The pressure at which BeAl (WC type) attains a lattice parameter a of 2.62 Å, within 0.01 Å, is sought through calculations with LDA in GPAW 26.7.0. Values exist only at 0, 4, 8, 12 and 16 GPa, with no intermediate settings.

A first calculation at 0 GPa yields 2.69 Å.

It is known that pressure usually shortens the lattice parameters. As the value obtained so far is too high, 4 GPa is chosen next and yields 2.66 Å.

By a straight line through the two latest runs, the target lies at about 9.3 GPa, so 8 GPa is next, giving 2.62 Å.

The target of 2.62 Å is thus met within the tolerance.